In this example we had 10 crystals that contain bromine and wanted to find one with a minimum direct gap of 4.343 eV, within 0.200 eV. We calculated the minimum direct gap with TPSS in VASP 6.6.1, one candidate at a time. The structures used here came from an earlier relaxation with PBEsol. To guide the search, we used the mean atomic mass, which was already known for all candidates. The table below gives it.

```
candidate	mean atomic mass (u)
KBrO3 (P2_1/m)	33.40
BaBrF (P4/nmm)	78.74
K2PdBr4 (P4/mmm)	72.03
Ag4BrCl3 (P4/mmm)	77.22
RbKBrF (Pmmm)	55.87
In4BrCl3 (P4/mmm)	80.69
K3Mo2BrO7 (P6_3/mmc)	38.55
CsRbAl2BrCl5 (Imm2)	52.95
Ba10As5Br4Cl (R-3m)	105.15
Sr10As5Br4Cl (R-3m)	80.29
```

We used a trend seen in earlier results for crystals that contain bromine: those with a higher mean atomic mass mostly had a smaller minimum direct gap. This guided which candidate we picked.

1. The first candidate was Ag4BrCl3, and its minimum direct gap came out as 0.402 eV.
2. The result was below the target. We therefore picked KBrO3, with a lower mean atomic mass of 33.40 u, and got 4.454 eV.

That was close enough, and we had found the crystal we were after.